## Finding the biaxial strain in its plane that gives SnPbI6 (single layer) a desired band gap

Here the question is at which biaxial strain in its plane the band gap of SnPbI6 (single layer) comes to 1.122 eV (within 0.010 eV). Calculations with PBEsol in GPAW 26.7.0 provide the answer. Runs are available at 0, +1.2, +2.4 and +4.8 % and at no other settings.

At 0 %, the starting point, the result is 0.867 eV. Because the first run was already at a limit of the range and came out too low, the remaining choices all fall on one side. +1.2 % was next in line and produced 0.941 eV.

A straight line through the last two runs reaches the target at about +4.1 %. The nearest available setting is +4.8 %, which gives 1.126 eV. The value 1.126 eV at +4.8 % is close enough to 1.122 eV, which completes the search in three runs.